Required strain along [100] under uniaxial stress for a target minimum direct gap in LaF3 (Pnma)

Task: find the strain along [100] under uniaxial stress at which the minimum direct gap of LaF3 (Pnma) reaches 9.674 eV, within 0.005 eV. Calculations use HSE06+D3(BJ)-ATM in the unnamed plane-wave code. The input structures had already been relaxed using PBE. Runs are possible at -1, -0.5, 0, +0.5 and +1 % only.

At +1 %, the first calculation gives 9.591 eV. The first run used a setting at the end of the range. Its result was too low. Only settings on one side remain. The next run uses +0.5 %. It gives 9.631 eV. By a straight line through the last two results, the target lies at about -0.04 %. Closest setting: 0 %. It gives 9.654 eV. The last two points, joined by a straight line, hit the target near -0.43 %. Next run: -0.5 %. Result: 9.677 eV. This is within the tolerance. The search ends after four runs.